This section looks for a band gap of 1.2 eV among 10 crystals that contain tin, with a tolerance of 0.1 eV. Calculations use HSE06@PBE in GPAW 26.7.0 and are done one by one. The geometries used here come from a prior rev-vdW-DF2 relaxation. We already have the mean atomic mass for every candidate, as follows.

```
candidate,structure,mean atomic mass (u)
Sn6SeS5,Amm2,79.3
Ba3SnI8,P3m1,128.8
SnC,P-6m2,65.4
MgGeSn4O6,P4mm,55.6
CaSnCl4,P4/nmm,50.1
ZnSn2F6,Immm,46.3
ZrPtSnSe6,R3,97.6
SnCl2,Pnma,63.2
ZnSnTe2,Pmn2_1,109.8
GeSnO2,Pnma,55.8
```

Earlier data on crystals that contain tin show a trend. A higher mean atomic mass mostly comes with a smaller band gap.

1. The first candidate is ZnSnTe2. Its band gap comes out at 0.5 eV.
2. The value is below the target, so we pick a lower mean atomic mass. ZrPtSnSe6 has 97.6 u and gives 1.1 eV.

That is within the tolerance, so this crystal is the one sought. The search took two runs.